Here we search for the thickness of a film with (110) faces that gives Sc4AlN5 (I4/m) a mean nearest-neighbour distance of 2.107 Å, to within 0.005 Å. The calculations are done with PET-OMAD-S, using UPET 0.3.1. To answer this, we work with a short list of settings: 4.9, 9.8, 14.7 and 19.6 Å. No other settings can be used for the runs.

We begin at 19.6 Å. This first run gives 2.120 Å. With 9.8 Å, the next run gives 2.086 Å. We chose this setting because the first run, made at one end of the range, gave a value that was too high, which leaves only the settings on one side. The results at 9.8 Å and 19.6 Å lie on either side of the target. A setting between them, 14.7 Å, is the natural next choice. It gives 2.108 Å. That result lies within the tolerance, and we can stop here. The search took three runs.